There are 10 crystals that contain phosphorus to choose from, and the one wanted has a maximum zone-centre phonon frequency without LO shift of 301.3 cm⁻¹, to within 8.0 cm⁻¹. Its maximum zone-centre phonon frequency without LO shift is found by calculations with PET-OMAD-S in UPET, done for one candidate after another. For every candidate, the mean atomic mass is already available, as shown below.

| candidate | structure | mean atomic mass (u) |
|---|---|---|
| Al2In2Sb3P | R3m | 85.0 |
| Al2InAs2P | I-4m2 | 58.3 |
| MgAgP | half-Heusler | 54.4 |
| Al2GaIn3As3P3 | Cm | 65.5 |
| In4SbAs2P | Cm | 95.2 |
| AlBP2 | R3m | 24.9 |
| LiAlPCl | R3m | 25.1 |
| In6AsP5 | Pm | 76.6 |
| Ga6Sb3AsP2 | Pmm2 | 76.7 |
| Al6As5P | P3m1 | 47.3 |

Among crystals that contain phosphorus, the maximum zone-centre phonon frequency without LO shift has mostly been found to decrease as the mean atomic mass becomes higher in earlier results, so this helped decide which candidate to try next. The first calculation is for In6AsP5 and gives 328.6 cm⁻¹. This is too high, so the next candidate has a higher mean atomic mass: Al2In2Sb3P, with 85.0 u. It gives 404.2 cm⁻¹. Against the rule of thumb, Al2In2Sb3P gives a value further from the target. So the mean atomic mass is only a rough guide, and more candidates are tried. Since the result is above the target, a crystal with a higher mean atomic mass is chosen next. This is In4SbAs2P, whose mean atomic mass is 95.2 u, and it gives 298.7 cm⁻¹. With this value inside the tolerance, this crystal is the one that was looked for.